Adjusting pressure to reach a chosen volume per atom in Nb5MoB3C3 (P3m1)

Aim: find the pressure at which the volume per atom of Nb5MoB3C3 (P3m1) reaches 11.096 Å³, within 0.010 Å³. Calculations with PET-OMAD-S in UPET answer this. Runs are possible only at 0, 2.5, 5 and 7.5 GPa.

Start at 0 GPa. The run gives 11.294 Å³. The value so far is too high. Since pressure lowers the volume per atom, the next setting is 2.5 GPa. It gives 11.194 Å³. Drawing a straight line through the last two results points to about 5.0 GPa. The next run is at 5 GPa, the nearest possible. It gives 11.099 Å³. The result is close enough to the target. No further run is needed.

Below is the full list of runs, in the order they were carried out.

| pressure (GPa) | volume per atom (Å³) |
|---|---|
| 0 | 11.294 |
| 2.5 | 11.194 |
| 5 | 11.099 |